The question is which pressure gives GaIn6SbAs6 (R3m) a mean nearest-neighbour distance of 2.590 Å, to within 0.001 Å. I answered it with PBEsol calculations in VASP 6.6.1. Runs are only available at 0, 0.5, 1 and 1.5 GPa.

The first run, at 0 GPa, gives 2.612 Å. So far the result is too high. Because pressure usually brings the atoms closer together, the setting moves to 1 GPa, which gives 2.597 Å.

A straight line through the last two runs reaches the target at about 1.47 GPa. The nearest available setting is 1.5 GPa, which gives 2.590 Å. That is within the tolerance, so the search stops here.

All runs, in the order they were made:

| pressure (GPa) | mean nearest-neighbour distance (Å) |
|---|---|
| 0 | 2.612 |
| 1 | 2.597 |
| 1.5 | 2.590 |